# Selecting one of the crystals of space group Pm by its shear modulus

Among 9 crystals of space group Pm, I looked for one with a shear modulus of 47.01 GPa (within 6.00 GPa), calculating candidates one by one with PET-OMat-S in UPET.

Listed here is the mean nearest-neighbour distance of each candidate, as obtained in earlier calculations.

| candidate | mean nearest-neighbour distance (Å) |
|---|---|
| Al3Ga4InSb6As2 | 2.611 |
| Zr2Ni4PdIrSi8 | 2.382 |
| In2B2AsP3 | 2.160 |
| Mg3Zn2Cd3Te8 | 2.760 |
| In5Cu3 | 2.686 |
| Ni3PdSi2Sn2 | 2.388 |
| CrWMo6N8 | 2.137 |
| Zr4Pd3PtSi2Ge2 | 2.610 |
| W4Si7Ge | 2.609 |

For crystals of space group Pm, previous results indicate that the mean nearest-neighbour distance and the shear modulus tend to move in opposite directions: where the mean nearest-neighbour distance is larger, the shear modulus is mostly lower. This informs the order of candidates.

1. The first candidate is Al3Ga4InSb6As2, with a calculated shear modulus of 28.26 GPa.
2. That is too low, so the next candidate should have a smaller mean nearest-neighbour distance: W4Si7Ge, at 2.609 Å. It gave 153.29 GPa.
3. That is too high, so the next candidate should have a larger mean nearest-neighbour distance: Zr4Pd3PtSi2Ge2, at 2.610 Å. It gave 77.33 GPa.

I have to report that the search did not turn up the crystal. From the data collected so far, and following the selection rule, its mean nearest-neighbour distance ought to lie between 2.610 Å and 2.611 Å. No candidate that has not yet been tried sits in that window. For reference, the closest result was 28.26 GPa for Al3Ga4InSb6As2.